### Screening crystals that contain indium for a target maximum zone-centre phonon frequency without LO shift

SevenNet-l3i5+D3(BJ) calculations in SevenNet, one candidate at a time, are used to find which of 14 crystals that contain indium reaches a maximum zone-centre phonon frequency without LO shift of 205.6 cm⁻¹ within 20.0 cm⁻¹. The volume per atom of each candidate is known from earlier calculations, as listed below.

| candidate | structure | volume per atom (Å³) |
|---|---|---|
| AlInAs2 | R3m | 25.65 |
| GaIn5Se6 | Cm | 28.88 |
| ScInCdO4 | R3m | 13.96 |
| AlIn2N3 | Imm2 | 13.79 |
| ScAlInN3 | Imm2 | 10.81 |
| AlInBi2 | P-4m2 | 35.55 |
| GaIn3Se4 | P3m1 | 28.47 |
| AlInCu2O4 | P-3m1 | 11.86 |
| InSe | P-6m2 | 29.77 |
| GaIn4BN6 | P3 | 13.02 |
| In2AsP | P-4m2 | 27.05 |
| GaIn5Se5S | P3m1 | 28.28 |
| YSc2In2N5 | C2/m | 12.52 |
| Al3In2As5 | C2 | 25.04 |

For crystals that contain indium, earlier results link a larger volume per atom mostly to a lower maximum zone-centre phonon frequency without LO shift. This guides the selection.

First, ScAlInN3 is calculated: 604.1 cm⁻¹.

Too high. A larger volume per atom is needed, so In2AsP (volume per atom 27.05 Å³) is calculated, giving 320.2 cm⁻¹.

A straight line through the last two results puts the target at a volume per atom of about 33.61 Å³. Of the remaining candidates, AlInBi2 (35.55 Å³) comes nearest and gives 225.5 cm⁻¹.

This is the crystal sought, found after three runs.